Using PBEsol in FLEUR MaX-R8.1, calculate the minimum direct gap of 10 crystals that contain tin one by one until one comes to 1.744 eV within 0.040 eV. All crystal structures had first been relaxed with PBE+D3(BJ). The mean atomic mass of each candidate is already known:

| candidate | structure | mean atomic mass (u) |
|---|---|---|
| SnSeS | P2_1/m | 77 |
| SnPbP2 | R3m | 97 |
| SnSe2 | CdI2 type | 92 |
| SnSeS | P2/m | 77 |
| CdSnO2 | I4mm | 66 |
| Pt2Sn2SeS7 | P3m1 | 78 |
| HfSnSe3S | P3m1 | 94 |
| SnO | Pmn2_1 | 67 |
| MgSnO2 | I4mm | 44 |
| ZnSnO2 | I4mm | 54 |

Past results for crystals that contain tin: where the mean atomic mass is higher, the minimum direct gap is mostly smaller. Choosing candidates on that basis.

1. Began with SnSe2 and got 0.732 eV.
2. Result below target. Next candidate MgSnO2 (I4mm), whose mean atomic mass of 44 u is lower. It gives 2.002 eV.
3. The last two results, joined by a straight line, meet the target at a mean atomic mass of about 54 u. Of the remaining crystals, ZnSnO2 (I4mm) (54 u) is closest. It gives 1.232 eV.

No crystal found. From what has been calculated, and from the rule the search followed, a suitable crystal ought to have a mean atomic mass somewhere between 44 u and 54 u. None of the candidates not yet tried sits in that interval. The nearest value obtained was that of MgSnO2 (I4mm), 2.002 eV.